**Target minimum direct gap: a search over crystals that contain nitrogen**

Which of 9 crystals that contain nitrogen has a minimum direct gap of 0.62 eV, within 0.08 eV? We compute the minimum direct gap one candidate at a time with rev-vdW-DF2 in Quantum ESPRESSO. The formation energy of each candidate is known from earlier calculations and listed below.

| candidate | formation energy (eV/atom) |
|---|---|
| GaBN2 (Pmma) | -0.502 |
| B8PN7 (Fmm2) | -0.926 |
| AlB3PN3 (P-6m2) | 1.374 |
| AlB3N4 (Imm2) | -0.961 |
| InB2N3 (Amm2) | -0.396 |
| NaBiHN (R3m) | 0.150 |
| ScBN2 (Pmm2) | -0.854 |
| AlB5N6 (Pm) | -1.173 |
| BAsN2 (R3m) | -0.109 |

For crystals that contain nitrogen, earlier results mostly pair a higher formation energy with a smaller minimum direct gap, and this guides the search.

First up is AlB5N6: 2.49 eV. Too high. Next is NaBiHN, with the higher formation energy of 0.150 eV/atom, giving 1.94 eV. Since the value is too high, we pick AlB3PN3 with its higher formation energy (1.374 eV/atom) and obtain 0.38 eV. No untried candidate has a formation energy between 0.150 eV/atom and 1.374 eV/atom, the range indicated by the results and the search rule. The search therefore ends after three runs without a match, with AlB3PN3 closest at 0.38 eV.